We search 10 crystals that contain cobalt for a maximum zone-centre phonon frequency without LO shift of 393.4 cm⁻¹, within 9.0 cm⁻¹, and calculate the maximum zone-centre phonon frequency without LO shift for one candidate at a time with r2SCAN in VASP 6.6.1.

From earlier calculations, I already know the mean nearest-neighbour distance of every candidate:

| candidate | structure | mean nearest-neighbour distance (Å) |
|---|---|---|
| CoSi | C2/m | 2.3055 |
| CoAg | WC type | 2.6831 |
| YCo2 | cubic Laves | 2.6809 |
| TaAlCo2 | P4/mmm | 2.5031 |
| CoMo | CsCl type | 2.5964 |
| FeCo | CsCl type | 2.4574 |
| TaCo2Ru | P4/mmm | 2.6181 |
| Al3Co2 | P-3m1 | 2.4016 |
| TiCo2Ge | Heusler | 2.5139 |
| CoPdO2 | R-3m | 1.9218 |

Earlier results for crystals that contain cobalt show that those with a larger mean nearest-neighbour distance mostly have a lower maximum zone-centre phonon frequency without LO shift. I use this to guide the choice.

1. Our first calculation treats YCo2 and gives a maximum zone-centre phonon frequency without LO shift of 245.4 cm⁻¹.
2. To raise the result, we look for a crystal with a smaller mean nearest-neighbour distance. FeCo, at 2.4574 Å, gives 275.8 cm⁻¹.
3. With the result below the target, we turn to a smaller mean nearest-neighbour distance. The candidate CoSi has a mean nearest-neighbour distance of 2.3055 Å and gives 442.5 cm⁻¹.
4. A linear estimate from the last two results points to a mean nearest-neighbour distance of about 2.3502 Å. Al3Co2 comes closest among those left, with 2.4016 Å, and gives 396.3 cm⁻¹.

The search stops here, after four runs, because this crystal meets the target closely enough.